This section follows a search for the pressure at which the mean nearest-neighbour distance of Hf2Ti3Mo3N8 (Pm) equals 2.0829 Å within 0.0010 Å, using PBE in Quantum ESPRESSO. It is worth keeping in mind that the runs are limited to a fixed set of settings, namely 0, 5, 10 and 15 GPa.

Our first run is at 0 GPa. It gives 2.1117 Å.

Our current result is too high. We know from physics that pressure usually brings the atoms closer together. This points to 5 GPa as the next setting, and the calculation gives 2.1008 Å.

A straight line through the last two runs reaches the target at about 13.2 GPa. The nearest setting available is 15 GPa, which gives 2.0822 Å.

This agrees with the target within the tolerance, which concludes the search.